### Screening of films that contain zinc for a target band gap

Target: a band gap of 1.7 eV, within 0.1 eV, among 11 films that contain zinc. Each candidate is calculated separately with PBE in Quantum ESPRESSO 7.5.

For each candidate, the mean nearest-neighbour distance from earlier calculations is as follows.

| candidate | crystal structure | film | mean nearest-neighbour distance (Å) |
|---|---|---|---|
| Mg5ZnO6(100) | C2/m | 13.6 Å | 2.075 |
| Zn2Hg2SeS3(11-20) | P3m1 | 8.2 Å | 2.400 |
| ZnBeO2(11-20) | P3m1 | 7.4 Å | 1.692 |
| Mg2Zn2BrF7(100) | – | 13 Å, Br at the surface | 2.072 |
| ZnCd(11-20) | WC type | 8.7 Å | 2.741 |
| MgZnF4(100) | Cmmm | 10.1 Å | 1.998 |
| Zn4CdSe5(11-20) | R3m | 8.2 Å | 2.453 |
| ZnS(11-20) | R3m | 3.8 Å | 2.267 |
| Zn2NiCu(110) | P4/mmm | 7.7 Å | 2.499 |
| Mn3Zn2Al(110) | P4/mmm | 7.8 Å | 2.611 |
| CdZnS2(11-20) | R3m | 6.0 Å | 2.356 |

The selection uses a trend seen in earlier results for films that contain zinc: a larger mean nearest-neighbour distance mostly comes with a smaller band gap.

The search begins with Zn2NiCu(110), for which the calculated band gap is 0.0 eV. The result is too low. Mg5ZnO6(100), with a smaller mean nearest-neighbour distance of 2.075 Å, follows and gives 1.7 eV. With a deviation from 1.7 eV inside the tolerance, this crystal is the one sought.